**Tuning Mg3Zn2O5 (R-3m) to a target band gap by way of the biaxial strain in the (0001) plane**

This search looks for the biaxial strain in the (0001) plane that brings the band gap of Mg3Zn2O5 (R-3m) to 2.37 eV, within 0.01 eV, using PBE in the unnamed plane-wave code. The settings open to us are limited to -4.5, -3, -1.5 and 0 %.

Starting at 0 %: 2.26 eV. First run at an end of the range: too low. Remaining settings all lie on one side, and -3 % is next, with 2.37 eV. Close enough to 2.37 eV, and the search stops here.